For Hf2TiNbN4 (R3m), we look for the biaxial strain in the (0001) plane at which the density equals 10.951 g/cm³ to within 0.020 g/cm³. Each run uses PBEsol in VASP. Only the settings -2, -1, 0, +1 and +2 % can be computed, and the search is restricted to them.

Starting from 0 %, the calculation returns 10.817 g/cm³. Setting -2 % is tried next and gives 11.062 g/cm³. The choice follows from the last result being too low, since stretching a crystal usually lowers its density.

A linear estimate from the last two runs puts the target near -1.1 %. We run at -1 %, the closest available setting, and obtain 10.938 g/cm³. The result is close enough to 10.951 g/cm³, and no further runs are needed.